The pressure that gives TiSi2O6 (C2) a chosen change in volume per atom

The task is to find a pressure for TiSi2O6 (C2). At that pressure, the change in volume per atom should be -9.54 %, within 0.80 %. Calculations with SevenNet-0 in SevenNet 0.13.0 answer this. The settings at which a calculation may be performed are restricted to 2.5, 5, 7.5 and 10 GPa.

A first calculation at 5 GPa gives -17.14 %. The value is below the target. The direction is not yet known. A second run at 2.5 GPa gives -9.93 %. The target is -9.54 %, and this is within the tolerance. We stop here.